At what share of In replaced by Al does the lattice parameter a of GaIn3P4 (P-43m) come to 5.717 Å, within 0.020 Å? Calculations with PBE in Quantum ESPRESSO 7.5 will settle this. The calculations are limited to a fixed set of settings, namely 0, 33.3, 66.7 and 100 %, and no values in between are available.

Starting at 66.7 %, we find 5.616 Å. That is too low, and from one run we cannot tell which way to go. So we try 100 % as well, which gives 5.507 Å. From a linear estimate based on the last two runs, the target should lie near 36 %. The run at 33.3 %, as close as the settings allow, gives 5.730 Å. This result is within the tolerance, so the search is finished.

In order of execution, the runs discussed so far are summarised below.

| share replaced (%) | a (Å) |
|---|---|
| 66.7 | 5.616 |
| 100 | 5.507 |
| 33.3 | 5.730 |